Our task concerns GeO2 (P3_121). We look for the share of O replaced by Se at which its lattice parameter a is 5.994 Å, within 0.040 Å. The calculations use HSE06 and run in the unnamed code. Keep in mind that only a few settings are available. They are 0, 66.7, 83.3 and 100 %.

Our starting point is 0 %. There the calculation gives 5.065 Å. A result that is too low at the outermost setting leaves only one direction open. The subsequent run therefore used 66.7 %, for which the value was 5.998 Å. The result at 66.7 % is 5.998 Å. That lies within the tolerance. The search ends here.